**Finding the strain along [0001] under uniaxial stress that gives CoNiGe4 (R-3m) the wanted transverse strain**

The question is at which strain along [0001] under uniaxial stress the transverse strain of CoNiGe4 (R-3m) reaches 0.420 %, within 0.040 %. We answer it with SevenNet-l3i5 calculations in SevenNet. Runs exist for -1, -0.5, +0.5 and +1 %. Those are the only settings we can pick from.

Starting at -0.5 %, the result is 0.223 %. The current value is too low. It is known that a crystal that is stretched in one direction usually shrinks across it. Following that, the next setting is -1 %, with a result of 0.432 %. So the result falls within the tolerance, and the search is finished after two runs.